A value of the strain along [100] under uniaxial stress is looked for at which the transverse strain of Zn4TeSe2S (Pmm2) lies within 0.07 % of 0.47 %. The calculations are done in LAMMPS 22 Jul 2025 with Stillinger-Weber. It should be kept in mind that runs are possible at -2, -1, +1 and +2 % and at no other settings.

The first run is made at +1 %, and a value of -0.32 % is obtained. So far the result is too low. It is known that a crystal that is stretched in one direction usually shrinks across it. Accordingly, -2 % is tried next, and 0.68 % is obtained.

A straight line through the last two runs reaches the target at about -1.4 %. The nearest setting available is -1 %, where 0.33 % is obtained. The search ends here without success. Between -2 % and -1 % there is no further setting, and the target of 0.47 % is passed somewhere between their results, yet both lie outside the tolerance. -1 % gives the nearest value, 0.33 %. Interpolating linearly, about -1.4 % would be needed.